The task: among 9 crystals of space group Fd-3m that contain oxygen, find one with a lattice parameter a of 8.0201 Å, within 0.1000 Å. Each candidate takes a PBEsol calculation in GPAW, run one after another. The mean atomic mass of every candidate is already known:

| candidate | mean atomic mass (u) |
|---|---|
| Sn2Bi2O7 | 69.8 |
| KBO2 | 20.5 |
| KAlO2 | 24.5 |
| Lu2Ti2O7 | 50.7 |
| V2Cd2O7 | 39.9 |
| Lu2Si2O7 | 47.1 |
| GeO2 | 34.9 |
| KSbO3 | 41.8 |
| Y2Ti2O7 | 35.0 |

Earlier results show a rule for crystals of space group Fd-3m that contain oxygen: if the mean atomic mass is higher, the lattice parameter a is mostly larger too. The choice follows this rule.

The calculation for Y2Ti2O7, the first candidate, gives 10.0472 Å. To come down, we choose KBO2, whose mean atomic mass is lower, at 20.5 u. Its result is 6.8599 Å. A linear estimate from the last two results points to a mean atomic mass near 25.8 u. The closest remaining candidate is KAlO2, at 24.5 u, which gives 8.0416 Å. This crystal meets the target within the tolerance, and the search ends after three runs.